### Finding the biaxial strain in the (0001) plane at which Li3Sb (P6_3/mmc) reaches a target volume per atom

Calculations with rSCAN in GPAW 26.7.0 were used to determine the biaxial strain in the (0001) plane at which Li3Sb (P6_3/mmc) attains a volume per atom of 20.32 Å³, within 0.07 Å³. Within this study, runs can be made at 0, +1.2, +2.4 and +3.6 % and at no other setting.

A first calculation at 0 % results in 19.88 Å³.
At this stage the result was too low. It is known that stretching a crystal usually gives it more volume, so +1.2 % was chosen next, giving 20.35 Å³.
This lies within the tolerance, and the search for 20.32 Å³ ended after two runs.
The interpolated setting for exactly 20.32 Å³ is about +1.12 %.